Question: at what strain along [001] under uniaxial stress does the volume per atom of Ga2SbAs (P-4m2) reach 26.745 Å³, within 0.030 Å³? I answered this with PBE calculations in Quantum ESPRESSO. Only 0, +1.5, +3 and +4.5 % can be run, and nothing in between.

Starting at +1.5 % gives 26.935 Å³. The value so far is too high. Since stretching a crystal usually gives it more volume, the next setting to try is 0 %, which gives 26.731 Å³. That is close enough to 26.745 Å³ to be within the tolerance, so no further runs are needed. Interpolated between the runs, 26.745 Å³ exactly corresponds to about +0.10 %.